### Effect of biaxial strain in the (0001) plane on the basal-plane lattice thermal conductivity at 300 K of Li4NCl (R-3m)

The aim is to find the biaxial strain in the (0001) plane at which the basal-plane lattice thermal conductivity at 300 K of Li4NCl (R-3m) reaches 3.94 W/(m K), within 0.04 W/(m K). This is determined by calculations with PBEsol in Quantum ESPRESSO. No settings other than -1, -0.5, 0, +0.5 and +1 % are accessible to calculation.

The search begins at 0 %, where the result is 3.49 W/(m K). The value lies below the target. To establish the direction, a second run is made at +0.5 %, with the result 3.26 W/(m K). A linear estimate from the last two runs places the target near -0.98 %. The closest available setting is -1 %, which gives 3.94 W/(m K). As this is within the tolerance of the target value, no further runs were made. The search required three runs.